To find the biaxial strain in the (001) plane giving GaCdCu (Pmmm) a mean nearest-neighbour distance of 2.518 Å (tolerance 0.002 Å), a series of PBEsol calculations was carried out in Quantum ESPRESSO. Calculations are available only at -2.25, -1.5, -0.75 and 0 %.

At -1.5 %, the first calculation gives 2.530 Å. At this stage the result is too high. It is known that stretching a crystal usually moves its atoms apart, so the search moved to -2.25 %, which gave 2.519 Å. With 2.519 Å at -2.25 %, the target of 2.518 Å is reached. In total, two runs were made.